At which pressure does the density of TaSbO5 (Cmmm) reach 4.90 g/cm³, within 0.05 g/cm³? We answer this with PET-OMAD-S calculations in UPET. We can only run the calculation at 0, 5, 10 and 20 GPa. No other settings are available.

We begin with 20 GPa and obtain 5.79 g/cm³. From physics we know that pressure raises the density. The current value is too high, so we move to 5 GPa. The result is 5.10 g/cm³. Fit a straight line to the last two points. It predicts the target at about 0.7 GPa. So we try 0 GPa, which gives 4.89 g/cm³. This is close enough to 4.90 g/cm³. The search ends after three runs.